For AlGa2InSb4 (Pmm2), we look for the pressure that brings the minimum optical phonon frequency to 28 cm⁻¹, allowing a tolerance of 1 cm⁻¹. Each run is a PBEsol calculation in the unnamed code. We are restricted here to a fixed set of settings, namely 0, 2, 4 and 6 GPa.

Our starting point is 0 GPa. There the result is 38 cm⁻¹. Too high at the first, end-of-range setting. That leaves settings on one side only. The next, 2 GPa, gives 34 cm⁻¹.

That step helped, though not enough, so we continue to 4 GPa. The result there is 28 cm⁻¹. With this, the target of 28 cm⁻¹ is met within the tolerance, and we stop.